**Screening point defects in crystals that contain sulfur for a target change in volume per atom**

The aim is to find which of 9 point defects in crystals that contain sulfur has a change in volume per atom of -1.4 %, within 0.2 %. The change in volume per atom is calculated with r2SCAN+D3(BJ) in VASP 6.6.1, one candidate at a time.

Earlier calculations provide the distance to the site's neighbours for every candidate. These values are collected in the following table.

```
candidate   crystal structure                      defect  mean distance to neighbours (Å)
NbWSe2S2                P-6m2                    12.5% Sb                           2.8857
BiSCl                    Pnma                      25% Sb                           3.0117
ZrSnSe2S2                P3m1  Ga-doped, cell of 24 atoms                           2.5682
TaS2                 P6_3/mmc  Sb-doped, cell of 24 atoms                           2.8756
TiSn2Se2S4               P3m1                      25% Al                           2.5146
Mo4Te3S5                   Cm                    12.5% Sc                           2.6200
BiSbTe2S                  R3m  Pb-doped, cell of 35 atoms                           3.0675
Mo2TeSeS2                P3m1  As-doped, cell of 24 atoms                           2.5381
W3MoSeS7                 P3m1                    14.3% Sb                           2.8765
```

Earlier results for point defects in crystals that contain sulfur show that those with a larger distance to the site's neighbours mostly have a larger change in volume per atom. This trend guides the choice of the next candidate.

For BiSCl with 25% Sb, the first candidate, the result is 6.0 %. Since the last result is too high, TiSn2Se2S4 with 25% Al is chosen next for its smaller distance to the site's neighbours of 2.5146 Å. The calculation gives -3.3 %. A straight line through the last two results puts the target at a distance to the site's neighbours of about 2.6162 Å. Of the crystals left, Mo4Te3S5 with 12.5% Sc comes nearest (2.6200 Å), and it gives 1.3 %. A straight line through the last two results puts the target at a distance to the site's neighbours of about 2.5581 Å. Of the candidates left, Ga-doped ZrSnSe2S2 (2.5682 Å) comes nearest, and it gave -2.0 %. What the results and the search rule suggest is a crystal with a distance to the site's neighbours from 2.5682 Å to 2.6200 Å. No candidate that has not yet been tried lies in that interval. The search is therefore closed after four runs without a match, and the closest value reached was that of Ga-doped ZrSnSe2S2, at -2.0 %.